Minimum optical phonon frequency across crystals of space group P6_3mc: finding a match to the target

The search covers 14 crystals of space group P6_3mc, looking for a minimum optical phonon frequency of 40.62 cm⁻¹ within 2.00 cm⁻¹, and each candidate is calculated individually with PBE in VASP.

Here are the values of bulk modulus for the candidates, all from earlier calculations:

\begin{tabular}{lr}
\hline
candidate & bulk modulus (GPa) \\
\hline
SrIn2SbP & 39 \\
SiPbC2 & 133 \\
Ga2InSb3 & 41 \\
ScGa2N3 & 153 \\
HgS & 51 \\
ZnO & 129 \\
MgBeSe2 & 55 \\
SiGe & 72 \\
Hg2SeS & 46 \\
Zn3Te2Se & 47 \\
LiRuN & 101 \\
K6ZnTe4 & 15 \\
GeSiC2 & 192 \\
HgZnTe2 & 38 \\
\hline
\end{tabular}

The choice of candidates is guided by earlier results for crystals of space group P6_3mc, in which a higher bulk modulus has mostly gone together with a higher minimum optical phonon frequency. First up is HgS, with a result of 18.02 cm⁻¹. As the result lies below the target, the search continues with LiRuN, where the bulk modulus is higher at 101 GPa, and obtains 50.43 cm⁻¹. The last two results, joined by a straight line, suggest a bulk modulus of about 86 GPa. That makes SiGe the next choice, with 72 GPa, and it returns 46.77 cm⁻¹. As the result lies above the target, the search continues with MgBeSe2, where the bulk modulus is lower at 55 GPa, and obtains 40.25 cm⁻¹. That matches the target of 40.62 cm⁻¹, and the search ends after four runs.